This search looks for the biaxial strain in the (010) plane at which the in-plane stress of CoNiSiGe (Pmm2) hits −6.326 GPa to within 0.500 GPa, using PBEsol as implemented in Quantum ESPRESSO. Only -2.4, -1.2, +1.2 and +2.4 % are available as settings for a run.

At +2.4 % the result is 2.994 GPa. Our last value was too high, and since more stretching needs more tensile stress, we know where to look next. The run at +1.2 % gives 2.020 GPa. Since the last step fell short, the next setting is −1.2 %, beyond it. It yields −2.942 GPa. The linear estimate from the two latest results is about −2.8 %. At −2.4 %, the nearest available setting, the result is −6.601 GPa. The result lies within the tolerance, and we stop the search at this point.